### Biaxial strain in the (0001) plane needed for a given mean nearest-neighbour distance in WMoSeS3 (P3m1)

At what biaxial strain in the (0001) plane does the mean nearest-neighbour distance of WMoSeS3 (P3m1) come to 2.4365 Å, within a tolerance of 0.0005 Å? Calculations with MACE-MPA-0+D3(BJ) in MACE 0.3.16 are used to find out. For this question the available runs cover -0.5, 0, +0.5 and +1 % only.

The first run, at +0.5 %, gives 2.4329 Å.

The value so far is too low, and since stretching a crystal usually moves its atoms apart, the next setting to try is +1 %, which gives 2.4363 Å.

The value is close enough to the target of 2.4365 Å, which ends the search after two runs.